A search was made for the share of Ge replaced by As at which the volume per atom of Ge (Pm-3m) equals 19.32 Å³ to within 0.02 Å³, using PBEsol as implemented in VASP 6.6.1. Calculations are available only at 0, 50, 75 and 100 %, so the search is confined to these settings.

The search begins at 75 %, where the value is 19.38 Å³. To learn how the value responds, a second run at 0 % follows the first, too high, result. It gives 19.19 Å³.

According to a linear estimate from the last two runs, the target lies near 51 %. At 50 %, the nearest setting available, the calculation yields 19.33 Å³. This lies within the tolerance, and the search ended there.

The following table gathers all of the runs described above, arranged in the order in which they were made.

| share replaced (%) | volume per atom (Å³) |
|---|---|
| 75 | 19.38 |
| 0 | 19.19 |
| 50 | 19.33 |